Finding a target maximum zone-centre phonon frequency without LO shift among crystals of space group P3m1

We search 10 crystals of space group P3m1 for a maximum zone-centre phonon frequency without LO shift of 343.3 cm⁻¹, within 10.0 cm⁻¹, running SevenNet-0 in SevenNet on a single candidate at each step.

For each candidate, earlier calculations supply the mean nearest-neighbour distance, shown in the table that follows.

\begin{tabular}{lr}
\hline
candidate & mean nearest-neighbour distance (Å) \\
\hline
ScBi3O6 & 2.299 \\
CdZnS2 & 2.426 \\
InCoNi & 2.560 \\
Al4SbPN2 & 2.145 \\
Zn4TeSe3 & 2.510 \\
Si5Ge6C & 2.316 \\
GaIn3Sb2As2 & 2.690 \\
Al2NiCuPt & 2.465 \\
Co7Ag2Sn2Bi & 2.559 \\
Pb6TeSe5 & 3.021 \\
\hline
\end{tabular}

The choice follows a trend in earlier results for crystals of space group P3m1: where the mean nearest-neighbour distance is larger, the maximum zone-centre phonon frequency without LO shift is mostly lower. We start with Zn4TeSe3, which gives 207.4 cm⁻¹. Since the value is too low, the next choice is Si5Ge6C, with a smaller mean nearest-neighbour distance of 2.316 Å. The calculation returns 532.9 cm⁻¹. A straight line through the last two results puts the target at a mean nearest-neighbour distance of about 2.429 Å. Of the remaining candidates, CdZnS2 comes nearest (2.426 Å) and gives 293.9 cm⁻¹. The search closes without a result after three runs. To reach 343.3 cm⁻¹, the crystal needs mean nearest-neighbour distance between 2.316 Å and 2.426 Å, according to the results so far and the search rule. The untried candidates all fall outside that range. Of the computed crystals, CdZnS2 gives the closest value, 293.9 cm⁻¹.